### The minimum direct gap of crystals of space group R32: a search for a wanted value

We now ask which of 11 crystals of space group R32 has a minimum direct gap of 4.1 eV, within 0.2 eV. The minimum direct gap is calculated with HSEsol in the unnamed plane-wave code, one candidate at a time. The crystal structures were not relaxed with the same method. That step had already been done with PBE.

Below, the candidates are listed with their mean atomic mass, which we know beforehand.

```
candidate,mean atomic mass (u)
AlBiO3,56.79
BaSc2HfO6,50.17
BaSc2ZrO6,41.45
InPO3,38.76
YScO3,36.37
BaSc2TiO6,37.11
BaSc2SnO6,44.19
AlInO3,37.96
LuAlO3,49.99
TaInO3,68.75
YTlO3,68.26
```

In earlier results for crystals of space group R32, crystals whose mean atomic mass is higher mostly have a minimum direct gap that is smaller. This gives us a reasonable order in which to try the candidates.

Our starting candidate is YScO3. Its minimum direct gap turns out to be 6.1 eV.

We are above the target, and a crystal with a higher mean atomic mass comes next: LuAlO3, at 49.99 u. Its result is 5.9 eV.

Since the value is too high, the next candidate should have a higher mean atomic mass. We take AlBiO3, with 56.79 u, which gives 2.1 eV.

A linear estimate gives a mean atomic mass of about 53.21 u. Among the remaining candidates, BaSc2HfO6 comes closest at 50.17 u. It gives 4.2 eV.

With this, the target of 4.1 eV is met, and the search among the crystals ends.